**Search over biaxial strain in the (100) plane for a target density of Ti5Te2Se2 (C2/m)**

The target is a density of 6.566 g/cm³ for Ti5Te2Se2 (C2/m), with a tolerance of 0.020 g/cm³. The setting varied is biaxial strain in the (100) plane, and each point is calculated with PET-OMAD-S in UPET 0.3.1. Calculations are available only at -3.6, -2.4, -1.2 and 0 %.

The first run, at -3.6 %, gives 6.665 g/cm³.

The search moves to -1.2 %, because the value is too high and stretching a crystal usually lowers its density. The result there is 6.457 g/cm³.

A linear estimate from the last two points gives about -2.5 %. The closest setting available, -2.4 %, gives 6.562 g/cm³.

The tolerance is met, and the search concludes.